Which pressure gives WSnO5 (Cm) a band gap of 4.73 eV, within 0.01 eV? We answer this with PBE0@PBE calculations in GPAW. Before these calculations, we relax the crystal structures with r2SCAN. Here the calculation accepts only a few settings, namely 0, 2.5, 5 and 10 GPa.

We begin at 0 GPa, which gives 4.78 eV. Our first choice is the setting at one end of the range, and the result is too high. Only one side is left to search. We continue with 2.5 GPa, which gives 4.77 eV. A straight line through the last two runs reaches the target at about 12.5 GPa. The nearest available setting is 10 GPa, which gives 4.55 eV. A linear estimate from the last two runs points to about 3.9 GPa. We run at 5 GPa, the closest setting we have, and get 4.74 eV. This result meets the target within the tolerance, and the search ends.